**Selection among films with (001) faces by electron affinity**

The task is to find which of 12 films with (001) faces has an electron affinity of 3.59 eV, within 0.05 eV. The electron affinity is calculated for one candidate at a time with HSE06 in VASP. Before these calculations, all structures were relaxed with r2SCAN. Values of band gap for the candidates, as obtained in earlier calculations, are collected below.

| candidate | crystal structure | film | band gap (eV) |
|---|---|---|---|
| TaInO4(001) | P2/c | 10.3 Å | 4.377 |
| RhPSe(001) | P2_13 | 11.6 Å | 0.686 |
| GeSn(001) | Pmma | 12.3 Å, H-capped | 0.569 |
| Ta2CoO6(001) | P4_2/mnm | 18.0 Å | 3.744 |
| CdSb(001) | Pbca | 8.5 Å | 1.353 |
| Cd3Se2S(001) | Immm | 11.8 Å | 0.549 |
| CaC2(001) | I4/mmm | 12.7 Å | 2.986 |
| PbSe(001) | rock salt | 12.5 Å | 1.566 |
| CdO(001) | rock salt | 9.4 Å | 1.031 |
| In2AsP(001) | P2_13 | 11.1 Å | 1.092 |
| RuS2(001) | Pa-3 | 8.4 Å | 1.935 |
| PtSbAs(001) | P2_13 | 12.4 Å | 0.311 |

Among films with (001) faces, a larger band gap has in earlier results mostly gone with a smaller electron affinity, and the choice is made accordingly. Starting with PtSbAs(001), the calculated electron affinity is 4.79 eV. Since the value exceeds the target, the search moves to a larger band gap and takes CaC2(001) (2.986 eV). Its result is 3.99 eV. A straight line through the last two results places the target at a band gap of about 4.324 eV. Of the remaining candidates, TaInO4(001) comes closest, at 4.377 eV, and gives 3.45 eV. Joining the two latest results by a straight line gives a band gap of roughly 4.016 eV for the target. Among those left, Ta2CoO6(001), with 3.744 eV, lies nearest. Its result is 3.61 eV. This lies within the tolerance, which identifies this crystal as the one sought.